Choosing one of the crystals that contain scandium by its band gap

I tried to identify which of 9 crystals that contain scandium has a band gap matching 3.13 eV within 0.10 eV. For this I ran PBEsol calculations in the unnamed plane-wave code, one candidate at a time. From earlier calculations, I already knew the mean nearest-neighbour distance of each candidate. These values are listed here:

```
candidate          mean nearest-neighbour distance (Å)
ScAlN2 (Cmmm)                                    1.939
Y2ScGaN4 (Pm)                                    2.066
ScZnAu (Cmcm)                                    2.731
Sc2GaCu (P4/mmm)                                 2.830
ScInS2 (P6_3/mmc)                                2.694
LaYSc2O6 (P4/mmm)                                2.155
ScCN (C2/m)                                      1.621
NaScZn4P4 (P2/m)                                 2.441
Sc2NbSbO8 (Cm)                                   1.942
```

Since earlier results for crystals that contain scandium show that a larger mean nearest-neighbour distance mostly means a smaller band gap, I used the mean nearest-neighbour distance to decide where to look next.

My first calculation was for LaYSc2O6, with a result of 2.53 eV.

Because the result was too low, I looked for a smaller mean nearest-neighbour distance and chose Sc2NbSbO8 at 1.942 Å. I got 3.17 eV.

That meets the target of 3.13 eV within the tolerance, so this is the crystal I wanted, found after two runs.